The question was at which strain along [001] under uniaxial stress the effective hole mass of Mo2TeSe2S (Cm) reaches 1.044 mₑ, within 0.010 mₑ. It was answered by calculations with PBE+D3(BJ) in VASP. The answer has to be looked for among -1.2, 0, +1.2 and +2.4 %, since runs are possible at these settings only.

The first run, at 0 %, gave 1.068 mₑ. Too high a value was obtained, and one run does not show which way to go. A second run at +2.4 % gave 0.956 mₑ. With the target between the results at 0 % and +2.4 %, the run at +1.2 %, lying between these, was made next and gave 1.008 mₑ. No setting was found that meets the tolerance. The target of 1.044 mₑ lies between the results for the neighbouring settings 0 % and +1.2 %, but neither is close enough. The closest is 0 %, with 1.068 mₑ. A straight line between the two results reaches the target at about +0.5 %.